We look for the biaxial strain in the (0001) plane at which SiC (P6_3mc) has a mean nearest-neighbour distance of 1.8450 Å, within 0.0030 Å, using PBEsol+D3 in GPAW. Keep in mind that runs can be done only at -3, -1.5, 0, +1.5 and +3 %.

Starting at 0 %, we get 1.8847 Å. So far the result is too high, and stretching a crystal usually moves its atoms apart. That points to -3 % as the next setting. It gives 1.8443 Å. The result lies within the tolerance, and the search is done after two runs.